### Using the shear strain between [0001] and [11-20] to reach a target mean nearest-neighbour distance for Li2Cd2PN (R3m)

Suppose we need the mean nearest-neighbour distance of Li2Cd2PN (R3m) to be 2.306 Å, to within 0.001 Å. At which shear strain between [0001] and [11-20] does that happen? Calculations with PBEsol in VASP 6.6.1 can tell us. You cannot pick any value you like here. Runs are possible at 0, +1.5, +3 and +4.5 %, and at no other settings.

The first calculation, at 0 %, gives 2.328 Å. With the first run at the end of the range and its value too high, the settings on one side are all that is left. The run with +1.5 % gives 2.321 Å. From the last two runs, a linear estimate puts the target at roughly +4.7 %. We take +4.5 %, the nearest available setting, and obtain 2.305 Å. We are now within the tolerance, which ends the search after three runs.

For reference, here are all the runs from this walkthrough, listed in the order they were carried out.

| strain (%) | mean nearest-neighbour distance (Å) |
|---|---|
| 0 | 2.328 |
| 1.5 | 2.321 |
| 4.5 | 2.305 |